Matching a target band gap within a set of crystals of space group C2

This section searches 10 crystals of space group C2 for a band gap of 1.27 eV within 0.20 eV. Each candidate is calculated in turn with r2SCAN+rVV10 in VASP.

Earlier calculations give the volume per atom of each candidate, as the following table lists.

| candidate | volume per atom (Å³) |
|---|---|
| MgSnP2S6 | 22.724 |
| CdGe2SnO7 | 12.830 |
| AgWP2Se6 | 23.967 |
| Na2TaNbO6 | 13.208 |
| Si11Ge | 20.206 |
| CrAgP2Se6 | 23.304 |
| Li2TaNbO6 | 11.620 |
| Si2SnO6 | 13.573 |
| TaNb3P4 | 15.942 |
| Si11C | 18.008 |

The choice follows a trend from earlier results for crystals of space group C2: where the volume per atom is larger, the band gap is mostly smaller. The search starts at Na2TaNbO6, whose band gap is 4.32 eV. Since the result is too high, the next candidate has a larger volume per atom. We choose CrAgP2Se6 (23.304 Å³) and obtain 0.77 eV. A linear estimate from the last two results places the target near a volume per atom of 21.882 Å³. The nearest remaining candidate is MgSnP2S6 (22.724 Å³), which yields 1.82 eV. After three runs, the search ends without a match. The results so far and the rule that guides the search place the wanted crystal at a volume per atom between 22.724 Å³ and 23.304 Å³, yet none of the untried candidates falls in this range. The closest result is that of CrAgP2Se6, at 0.77 eV.